The question is at which strain along [010] under uniaxial stress the volume per atom of Ba3ZrTi2O9 (Pmm2) reaches 13.333 Å³, within 0.005 Å³. Calculations with PBEsol in VASP provide the answer. Only the settings -2.4, -1.6, -0.8 and 0 % can be examined, as the runs are restricted to these values.

The first calculation, at 0 %, gives 13.414 Å³. Because stretching a crystal usually gives it more volume, a result that is too high points to the side of the range where -1.6 % lies, and the run at that setting gave 13.336 Å³. This is close enough to the target of 13.333 Å³, and the search ended after two runs.